# Setting the strain along [001] under uniaxial stress to get the target volume per atom for Rh (fcc)

My goal was a volume per atom of 14.16 Å³ for Rh (fcc), within 0.01 Å³, by adjusting the strain along [001] under uniaxial stress. I did the calculations in tblite at the GFN1-xTB level. Runs are possible only at -3, -2, -1 and 0 %.

The first calculation was at 0 %. It came out at 14.25 Å³.

The value so far was too high. Since stretching a crystal usually gives it more volume, I knew which side to go to, and the next run at -2 % gave 14.16 Å³.

This meets the target of 14.16 Å³ within the tolerance, and I ended the search after two runs.